## Finding the share of Sn replaced by Ge that sets the band gap of SiSn (wurtzite)

Question: at which share of Sn replaced by Ge does the band gap of SiSn (wurtzite) reach 0.20 eV, within 0.01 eV? We answer this with PBE calculations in GPAW. Before these calculations, all structures had been relaxed with PBEsol. Runs can be done at 0, 50, 83.3 and 100 % and nowhere else. Any answer has to come from one of these settings.

We start at 83.3 %. The result is 0.33 eV.

The value is above the target. To find the direction, a second run is made at 0 %. The result is 0.20 eV. This value is close enough to the target of 0.20 eV. The search took two runs.